### Matching a required mean nearest-neighbour distance within a set of crystals of space group P3m1

Calculations with LDA in CP2K were run one candidate at a time to find which of 10 crystals of space group P3m1 gives a mean nearest-neighbour distance of 1.92 Å within 0.03 Å.

The mean atomic mass was known for each candidate in advance:

| candidate | mean atomic mass (u) |
|---|---|
| Ge2Se3S | 69.04 |
| AgSbI4 | 122.87 |
| YAl2N3 | 30.82 |
| Ga8Sb3As4N | 77.30 |
| Al6AsP2N3 | 28.40 |
| InAgSe2 | 95.16 |
| NiCu | 61.12 |
| B4AsN3 | 20.02 |
| ZnInNiBi | 111.97 |
| In3BN4 | 51.41 |

Among crystals of space group P3m1, earlier data showed mean atomic mass and mean nearest-neighbour distance mostly rising together: a higher mean atomic mass usually meant a larger mean nearest-neighbour distance. Candidates were picked accordingly. The search started with NiCu, which gave 2.43 Å. With the result too high, the search moved to a lower mean atomic mass: B4AsN3 (20.02 u), which gave 1.60 Å. By linear estimate, the target corresponded to a mean atomic mass of about 35.87 u. YAl2N3 was the closest remaining match at 30.82 u and gave 1.93 Å. This crystal satisfied the criterion, and the search was closed.